## Share of Sn replaced by Ge as a control on the density of ScAuSn (half-Heusler)

Which share of Sn replaced by Ge gives ScAuSn (half-Heusler) a density of 8.47 g/cm³, within 0.01 g/cm³, is the question here, and calculations with PET-OMat-S in UPET settle it. Runs are available at 0, 25, 50, 75 and 100 % and at no other settings.

A first run at 50 % returns 8.53 g/cm³. The first value is too high, but the way down is not yet clear. A run at 25 % gives 8.61 g/cm³.

From the last two runs, a linear estimate gives about 69 %. The nearest setting we can use is 75 %, which yields 8.48 g/cm³. The value now falls within the tolerance, which ends the search after three runs.